This page records a search among 11 crystals of three elements for a band gap of 2.7 eV (tolerance 0.1 eV). Calculations were done one by one with WC in GPAW.

For each candidate the mean atomic mass is already known and given here.

| candidate | structure | mean atomic mass (u) |
|---|---|---|
| CdHgS2 | P6_3mc | 94.28 |
| InAgO2 | R-3m | 63.67 |
| LuTaO4 | P-4m2 | 69.99 |
| TiAlMo | half-Heusler | 56.93 |
| In4SbP3 | Amm2 | 84.25 |
| CuAgSn2 | P-3m1 | 102.21 |
| ScAgS2 | P3m1 | 54.24 |
| ZrNiSn | half-Heusler | 89.54 |
| Li2HfF6 | P-31m | 34.04 |
| Mg4PCl5 | P-62m | 30.54 |
| ZnAl2S4 | spinel | 35.37 |

I chose the next candidate using a trend from earlier results for crystals of three elements: where the mean atomic mass is higher, the band gap is mostly smaller.

1. The first candidate is InAgO2, and its band gap comes out as 0.3 eV.
2. Below the target, so I went to a lower mean atomic mass. ZnAl2S4 (35.37 u) gives 2.4 eV.
3. From a linear estimate over the last two runs, the mean atomic mass should be about 31.33 u. The closest remaining candidate is Mg4PCl5 at 30.54 u, which gives 2.7 eV.

That matches the target of 2.7 eV within the tolerance, so this crystal is the one, found after three runs.